Volume per atom of Ba3ZrHf2O9 (P4/mmm) as a function of strain along [001] under uniaxial stress

Target for Ba3ZrHf2O9 (P4/mmm): volume per atom of 14.79 Å³, tolerance 0.03 Å³. The setting varied is strain along [001] under uniaxial stress. Calculations use PET-MAD-S 1.6+D3(BJ) in UPET. Only -3, -1.5, 0, +1.5 and +3 % are open for calculation.

The starting run, at +1.5 %, yields 14.67 Å³.

As stretching a crystal usually gives it more volume, a value that is too low calls for a step toward +3 %. That run gives 14.81 Å³.

This result is close enough to 14.79 Å³, and the search ends.